For Sr2HfTiO6 (P4/mmm), we searched for the pressure at which the effective electron mass equals 0.59 mₑ to within 0.01 mₑ, using PBE as implemented in Quantum ESPRESSO. Only the settings 0, 5, 10, 15 and 20 GPa are accessible in these calculations.

At 0 GPa, the first calculation yields 0.69 mₑ. Because the first run was made at an extreme setting and its value came out too high, the search can move in one direction only. With 10 GPa, the result is 0.63 mₑ.

Fitting a straight line to the last two points gives an estimate of about 16.7 GPa. The next run is at the nearest available setting, 15 GPa, and gives 0.61 mₑ. A straight line through the last two runs reaches the target at about 20.0 GPa. The nearest available setting is 20 GPa, which gives 0.59 mₑ. This is within the tolerance of the target, and the search ends here.

All of the runs described in this section are summarized below, in the sequence in which they were performed.

| pressure (GPa) | electron mass (mₑ) |
|---|---|
| 0 | 0.69 |
| 10 | 0.63 |
| 15 | 0.61 |
| 20 | 0.59 |